Task: find the strain along [110] under uniaxial stress at which the volume per atom of Ba2SnPbO6 (P4/mmm) reaches 15.228 Å³, within 0.010 Å³. Calculations use PBEsol in SIESTA. Runs can only be made at the following settings: -1, -0.5, 0, +0.5 and +1 %.

At 0 %, the first calculation yields 15.271 Å³.
Status: the value is too high. It is known that stretching a crystal usually gives it more volume. Setting -0.5 % lies on the side this indicates, and its result is 15.221 Å³.
This is within tolerance of the target, and the search ends.